Sought here is the biaxial strain in the (010) plane that gives Hf2Ti5IrSi8 (Pm) a mean nearest-neighbour distance of 2.5085 Å within 0.0009 Å. The values come from PBEsol in the unnamed code. At settings other than 0, +1.2, +2.4 and +3.6 %, no runs can be done.

With 0 % as the starting point, the value is 2.4912 Å. Next is +2.4 %, chosen because stretching a crystal usually moves its atoms apart and the value so far is too low. It gives 2.5040 Å. Drawing a straight line through the last two points puts the target near +3.2 %, so +3.6 % comes next and gives 2.5089 Å. The target of 2.5085 Å is met within the tolerance, and the search is complete after three runs.